## Dependence of the mean nearest-neighbour distance of HfNbNO3 (P2_1) on biaxial strain in the (001) plane

To locate the biaxial strain in the (001) plane that brings the mean nearest-neighbour distance of HfNbNO3 (P2_1) to 2.0061 Å (tolerance 0.0007 Å), we carried out a series of PBEsol calculations with VASP 6.6.1. Calculations are available only at the following settings: -1.5, -1, -0.5 and 0 %.

An initial calculation at 0 % yields 2.0106 Å. It is known that stretching a crystal usually moves its atoms apart. As the value so far was too high, the search moved to -1 %, where the result was 2.0008 Å. Drawing a straight line through the two most recent runs gives an estimate of about -0.46 %. The nearest setting available is -0.5 %, which yields 2.0057 Å. The tolerance is thus satisfied, and the search terminates after three runs.